## Search for a target effective electron mass among crystals of four elements

We looked for an effective electron mass of 0.411 mₑ, within 0.040 mₑ, among 11 crystals of four elements. One candidate at a time was calculated with rSCAN in VASP. The calculations used structures that had previously been relaxed with PBEsol.

The following table reports, for each candidate, the minimum direct gap obtained in earlier calculations.

| candidate | structure | minimum direct gap (eV) |
|---|---|---|
| AlGa2P2N | Cm | 0.8 |
| AgBi2S3Br | P2_1/m | 1.6 |
| Sr2TiPbO6 | I4/m | 2.1 |
| AlGaSbP | R3m | 0.8 |
| Li2TaNbO6 | C2 | 4.2 |
| AlGa2SbP2 | Cm | 1.1 |
| Li2TaNbO6 | R-3 | 3.4 |
| Pb5Te2SeS2 | R3m | 1.4 |
| CaMgTi2O6 | Imm2 | 2.8 |
| MgZn2Cd2Te5 | Imm2 | 1.6 |
| TiSnPb2S6 | Amm2 | 1.6 |

Among crystals of four elements, a larger minimum direct gap mostly goes with a larger effective electron mass, according to earlier results. We use this to guide the search. For the first candidate, AgBi2S3Br, the effective electron mass came out as 0.301 mₑ. With the result below the target, we turned to Sr2TiPbO6, whose minimum direct gap of 2.1 eV is larger. It yielded 0.391 mₑ. It is therefore the crystal that was looked for. The search required two runs.